Protocol: the biaxial strain in the (001) plane needed for a target volume per atom of GaInO3 (C2/m)

At which biaxial strain in the (001) plane does the volume per atom of GaInO3 (C2/m) come to 12.500 Å³, within 0.020 Å³? I settle this with PBEsol calculations in VASP. The protocol allows runs at -0.8, 0, +0.8 and +1.6 % and at no other settings.

I begin with a run at -0.8 % and obtain 12.256 Å³. So far the value is too low. It is known that stretching a crystal usually gives it more volume. I therefore choose +0.8 % as the next setting and obtain 12.513 Å³. This is within the tolerance, so I stop here.